Calculations with MACE-MPA-0+D3(BJ) in MACE 0.3.16 are used to identify, among 14 crystals that contain selenium, a crystal with a Young's modulus of 111.77 GPa, within 1.00 GPa. Candidates are taken one at a time. For each candidate, the volume per atom has been determined in earlier calculations:

```
candidate          volume per atom (Å³)
GaInTeSe (P-6m2)                  29.64
ZnSe (wurtzite)                   22.92
AlGaIn2Se2S2 (Pm)                 25.76
Zn2Cd4SeS5 (P3m1)                 23.79
Al2SeS2 (Imm2)                    22.20
MgCd4Te2Se3 (R3m)                 30.83
In3Sb3SeS8 (Cm)                   23.03
Sb2Te2Se (R3m)                    29.50
NaSbP2Se6 (C2)                    25.72
Bi4Te4SeS (C2/m)                  31.50
Sn5SeS9 (P3m1)                    22.60
ZrHf2Se4S2 (Cm)                   23.27
Mo4SeS7 (Cm)                      18.04
Ga3InSe2S2 (P3m1)                 24.69
```

Previous results for crystals that contain selenium show volume per atom and Young's modulus varying in opposite directions in most cases, those with a larger volume per atom having a lower Young's modulus. This was used to direct the search. Starting with AlGaIn2Se2S2, the calculated value is 47.15 GPa. Since the result is too low, Mo4SeS7 is chosen next for its smaller volume per atom of 18.04 Å³. Its calculated value is 111.43 GPa. Its value lies within the tolerance, and it is thus the crystal sought.